### Screening of crystals that contain germanium for a prescribed band gap

Among 9 crystals that contain germanium, a crystal with a band gap of 1.91 eV (tolerance 0.10 eV) is sought. Each candidate is calculated separately with HSE06 in the unnamed code. Table: mean nearest-neighbour distance of each candidate, taken from earlier calculations.

```
candidate            mean nearest-neighbour distance (Å)
Si6GeSn5N16 (P1)                                  1.7894
Ge3Sn3N8 (Imm2)                                   1.9863
Zn2Ge3 (C2/m)                                     2.6135
GeSn3 (I-42d)                                     2.8882
GeC (P6_3mc)                                      1.9729
Si3Ge3N8 (Cc)                                     1.7537
SiGe3C4 (Cm)                                      1.9274
TaWMo2Si4Ge4 (Imm2)                               2.6391
Al2Ge3 (Fmmm)                                     2.7523
```

The choice is guided by earlier results for crystals that contain germanium: in these, the band gap is mostly smaller where the mean nearest-neighbour distance is larger. Starting with SiGe3C4, the calculation yields a band gap of 2.87 eV. The value is too high. Ge3Sn3N8, with its larger mean nearest-neighbour distance of 1.9863 Å, is calculated next and yields 1.85 eV. The result agrees with the target of 1.91 eV within the tolerance. This crystal is therefore the one sought, found after two runs.